Target: a transverse strain of 0.404 % for Ba2ZrTaO6 (P4/mmm), within 0.040 %. Setting varied: strain along [100] under uniaxial stress. Each run is calculated with PBEsol in SIESTA. The workflow accepts -2, -1, +1 and +2 % as settings and no others.

At +1 %, the first run yields -0.213 %.

The result is too low, and because a crystal that is stretched in one direction usually shrinks across it, the search moves to -2 %. This run gives 0.400 %.

That lies within the tolerance, which ends the search.